There are 10 crystals that contain gallium to choose from. We look for one with a band gap of 0.60 eV, within 0.10 eV. The band gap is calculated with OFR2 in VASP 6.6.1, one candidate at a time. We start from known values. The table shows the formation energy of each candidate, taken from earlier calculations.

```
candidate           formation energy (eV/atom)
GaCd2AgSe4 (I-42m)                     -0.5665
AlGaAg2O4 (P-6m2)                      -1.6857
NbGaO4 (P2/c)                          -2.4405
HfZn3AlGa2 (C2/m)                      -0.1787
V2Ga (I4/mmm)                          -0.2272
BaMgGa3 (I-4m2)                        -0.4386
AlGaSbAs (R3m)                         -0.2714
Ba2Al3GaO8 (P3)                        -2.8920
GaInAs2 (P3m1)                         -0.3117
Ga3BP2N2 (P-4m2)                       -0.3920
```

The choice is guided by earlier results for crystals that contain gallium. In those, the formation energy and the band gap mostly move in opposite directions. A higher formation energy therefore points to a smaller band gap.

First comes HfZn3AlGa2. The calculated band gap is 0.00 eV.

The result is below the target. The next candidate should have a lower formation energy. We take GaCd2AgSe4, whose formation energy is -0.5665 eV/atom. It gives 0.59 eV.

The value agrees with 0.60 eV within the tolerance. So this crystal is the one we wanted.